To find the shear strain between [110] and [001] at which TaCo2Ir (P4/mmm) has a mean nearest-neighbour distance of 2.6158 Å within 0.0020 Å, runs at several settings are calculated with PBE in CP2K. Calculations are available only at 0, +1.12, +2.25 and +3.38 %.

The search begins at 0 %, which gives 2.6379 Å. At the first setting, which lies at the edge of the range, the value was too high. The search continues on the only side left, with +2.25 %, and the result is 2.6170 Å. That is within the tolerance: +2.25 % gives 2.6170 Å. In all, two runs were needed.